The aim is to find which of 10 crystals of three elements has a minimum direct gap of 1.946 eV, to within 0.070 eV. The minimum direct gap is calculated with PBEsol in CP2K, one candidate at a time. The geometries were taken from an earlier relaxation with HSE06. For every candidate, the mean atomic mass is known in advance:

```
candidate	mean atomic mass (u)
Ba3MoO6 (C2/m)	60.39
SrGeF6 (Fm-3m)	34.28
Sc6TeO12 (R-3)	31.02
NbGaO4 (P2/c)	37.77
NbCuN2 (R-3m)	46.12
SrZnO2 (Pnma)	46.25
Ba4CaO5 (I4/m)	66.94
Y3NbO7 (Cmcm)	42.87
BaSr3O4 (Pm-3m)	58.02
BaNb6O16 (Amm2)	41.34
```

Among crystals of three elements, a higher mean atomic mass has mostly gone with a smaller minimum direct gap in earlier results, and the choice of candidates is guided by this.

The first candidate is Ba3MoO6, with a minimum direct gap of 2.402 eV. Since the result exceeds the target, Ba4CaO5 is chosen next for its higher mean atomic mass of 66.94 u. Its value is 1.994 eV. This crystal matches the target within the tolerance and is the one sought.